### Search over strain along [110] under uniaxial stress for a target mean nearest-neighbour distance in ScAlN2 (P4/mmm)

At what strain along [110] under uniaxial stress does the mean nearest-neighbour distance of ScAlN2 (P4/mmm) come to 2.1328 Å, within 0.0020 Å? To answer this, we ran calculations with PBE in VASP 6.6.1 at a sequence of settings. The calculations could only be carried out at -1.5, -1, -0.5 and 0 %, so the answer has to be read from these settings.

A first run at 0 % yielded 2.1656 Å.

Since stretching a crystal usually moves its atoms apart, and the value found so far was too high, the search shifted to -0.5 %, where the result was 2.1548 Å.

From a linear estimate based on the last two runs we expected the target at about -1.52 %, so we ran at -1.5 %, the closest setting available, and obtained 2.1331 Å.

The result matches the target of 2.1328 Å within the tolerance, and with three runs made the search was finished.

The following table gathers the runs covered so far and keeps them in the order in which they were done.

| strain (%) | mean nearest-neighbour distance (Å) |
|---|---|
| 0 | 2.1656 |
| -0.5 | 2.1548 |
| -1.5 | 2.1331 |